# Finding the right strain along [11-20] under uniaxial stress for a target density of BN (P6_3/mmc)

Using rev-vdW-DF2 in Quantum ESPRESSO, we search for the strain along [11-20] under uniaxial stress that gives BN (P6_3/mmc) a density of 2.269 g/cm³, within a tolerance of 0.005 g/cm³. Only the settings -2.4, -1.2, 0, +1.2 and +2.4 % can actually be computed here.

A first run at 0 % comes out at 2.291 g/cm³. The current value is too high. From physics, stretching a crystal usually lowers its density, so the search moves on to +1.2 %. The result is 2.268 g/cm³. That meets the target, so we stop after two runs.